The question was at which biaxial strain in the (001) plane the mean nearest-neighbour distance of TaNbO5 (Pm) reached 1.9223 Å, within 0.0010 Å. It was answered with PBEsol calculations in VASP 6.6.1. Runs were available for 0, +0.8, +1.6 and +2.4 %, and only for these.

The run at +2.4 % came first and yielded 1.9498 Å.

+1.6 % was run next and gave 1.9425 Å. It lay on the side indicated by physics, since stretching a crystal usually moves its atoms apart and the value so far had been too high.

From the last two runs, a linear estimate placed the target near -0.61 %. Since 0 % was the closest available setting, it was used, giving 1.9217 Å.

With this the target of 1.9223 Å was met within the tolerance, and the search stopped.